Tuning the mean nearest-neighbour distance of PbClF (P4/nmm) by pressure

This search aimed to find the pressure that brings the mean nearest-neighbour distance of PbClF (P4/nmm) to 2.687 Å, within 0.004 Å. All runs used PBEsol in VASP. The possible settings were 0, 2, 4 and 6 GPa, and runs were restricted to these.

The search began at 0 GPa. The result was 2.701 Å.

Because pressure usually brings the atoms closer together and the last result was too high, the next setting followed directly: 2 GPa. Its run gave 2.679 Å.

Results for 0 GPa and 2 GPa, two neighbouring settings, enclosed the target of 2.687 Å. Both lay outside the tolerance, so the search stopped without a match. Of the two, 2 GPa was closer with 2.679 Å, and a linear estimate put the target at about 1.3 GPa.